Target: a mean nearest-neighbour distance of 2.1919 Å, within 0.0300 Å, among 12 crystals of two elements. Each candidate is calculated in turn using r2SCAN+SOC in the unnamed code.

The candidates are listed below with their mean atomic mass, which is already known.

| candidate | mean atomic mass (u) |
|---|---|
| Nb3Mo (Fm-3m) | 94 |
| TaC (P-62m) | 96 |
| CdTe (wurtzite) | 120 |
| Si5Pb3 (Pmm2) | 95 |
| TaC (rock salt) | 96 |
| Tl3Au (Pm-3n) | 203 |
| NbZn2 (cubic Laves) | 75 |
| NbN (NiAs type) | 53 |
| GeC (wurtzite) | 42 |
| MoN (NiAs type) | 55 |
| GaAs (rock salt) | 72 |
| ScAs (rock salt) | 60 |

For crystals of two elements, earlier data link a higher mean atomic mass to a larger mean nearest-neighbour distance in most cases, and this steers the selection.

1. The first candidate is TaC (rock salt), with a mean nearest-neighbour distance of 2.2302 Å.
2. As the value is above the target, Nb3Mo is chosen next for its lower mean atomic mass of 94 u. It yields 2.8204 Å.
3. Against the rule of thumb, Nb3Mo lands further from the target. The mean atomic mass alone does not decide the outcome, and the search goes on. As the value is above the target, GeC is chosen next for its lower mean atomic mass of 42 u. It yields 1.9743 Å.
4. The straight line through the two latest results meets the target at a mean atomic mass near 55 u. The next candidate, MoN (55 u), returns 2.1699 Å.

This crystal is the one sought, and the search ends.